For 14 crystals of space group P3m1, the band gap is calculated successively with PBEsol in SIESTA 5.4.2 until one is found with a value of 2.6 eV, within 0.1 eV. Prior to these calculations, the structures were relaxed with r2SCAN.

The following table lists the candidates together with their mean atomic mass, which is already known.

```
candidate     mean atomic mass (u)
AlGaIn2N4                       48
Al3Ga5N8                        34
MgCd2Hg3S6                      87
TiTa2SiC4                       61
In3AsP2                         80
Al2Ga4Sb3P3                     66
Zr2WMo3N6                       62
TiMoSiC3                        35
YScIn2N4                        52
MgZn7Se2S6                      52
GaIn5Sb6                       115
Ga3AlAs4                        67
YSc3Al2O9                       28
Ni3Pt2Si3Ge2                    80
```

The choice of candidates rests on earlier findings for crystals of space group P3m1, according to which their mean atomic masses and band gaps mostly vary in opposite directions.

1. The search begins with TiTa2SiC4, for which the calculation gives 0.0 eV.
2. This result is too low, so a crystal with a lower mean atomic mass is taken next: YSc3Al2O9, whose mean atomic mass is 28 u. It gives 2.8 eV.
3. Joining the last two results by a straight line indicates a mean atomic mass of roughly 30 u for the target. The nearest remaining candidate is Al3Ga5N8 (34 u), which gives 2.6 eV.

This crystal thus satisfies the condition of the search, which ends here.